Using GPAW with PBEsol, runs at several values of the strain along [0001] under uniaxial stress are made until the volume per atom of CdSiCS (P3m1) is within 0.01 Å³ of 15.33 Å³. Runs are available only at the following settings: -1.5, -1, -0.5 and 0 %.

The search starts at 0 %, which gives 15.41 Å³. The value so far is too high. Since stretching a crystal usually gives it more volume, the next setting to try is −1 %, and it gives 15.33 Å³. This result is close enough to the target of 15.33 Å³, and the search stops after two runs.